For Ge (diamond), the biaxial strain in the (111) plane that gives a minimum optical phonon frequency of 322.92 cm⁻¹ within 0.90 cm⁻¹ is determined with Tersoff, using LAMMPS. Calculations can be carried out at -1.6, -0.8, +0.8 and +1.6 % and at no other settings.

The first run, at -0.8 %, gives 332.01 cm⁻¹. A second run at +1.6 % is needed, because the first value is too high and one run gives no direction. It yields 315.50 cm⁻¹. A straight-line estimate through the last two points gives about +0.52 %. The nearest available setting is +0.8 %, and it yields 322.71 cm⁻¹. This lies within the tolerance of the target, and the search is stopped here.